Using UPET with PET-OMat-S, we searched for the biaxial strain in the (11-20) plane that brought the volume per atom of NaRhO2 (R-3m) to 11.440 Å³, within a tolerance of 0.020 Å³. Only the settings 0, +1, +2 and +3 % were available for the calculations.

We started at +1 % and obtained 11.285 Å³.

It is known that stretching a crystal usually gives it more volume. As the current value was too low, +2 % was tried next and yielded 11.449 Å³. This value fell within the tolerance, so the search was concluded after two runs.